This section determines the thickness of a film with (10-10) faces that brings the mean nearest-neighbour distance of PdTe (NiAs type) to 2.769 Å within 0.003 Å. The calculations use PET-OMat-S in UPET. We can run the calculation only at 3.6, 7.2, 10.8 and 14.4 Å.

The search opens with a run at 7.2 Å. It yields 2.744 Å.

We are below the target but cannot yet tell which way to move, so we calculate at 14.4 Å as well. This gives 2.781 Å.

The target lies between the results at 7.2 Å and at 14.4 Å, so we run next at 10.8 Å, between the two. It gives 2.771 Å.

The value falls within the tolerance, which concludes the search.